NiPtSi2 (Pmn2_1): biaxial strain in the (001) plane required for a specified volume per atom

The task is to find the biaxial strain in the (001) plane at which the volume per atom of NiPtSi2 (Pmn2_1) reaches 13.125 Å³, within 0.020 Å³. Each run is an LDA calculation in VASP 6.6.1. The workflow accepts -2.4, -1.6, -0.8 and 0 % as settings and no others.

The search starts at 0 %, where the result is 13.264 Å³.

It is known that stretching a crystal usually gives it more volume. As the value so far is too high, -0.8 % is the appropriate next setting. It yields 13.165 Å³.

The last step was in the right direction but short of the target. The run at -1.6 % yields 13.070 Å³.

Between -1.6 % and -0.8 % the result passes the target of 13.125 Å³, but both values stay outside the tolerance and no further setting is available. The best result is 13.165 Å³, at -0.8 %. A straight line through the two results reaches the target at about -1.14 %.

All runs from the steps above are collected in the following table in chronological order.

```
strain (%)  volume per atom (Å³)
0                         13.264
-0.8                      13.165
-1.6                      13.070
```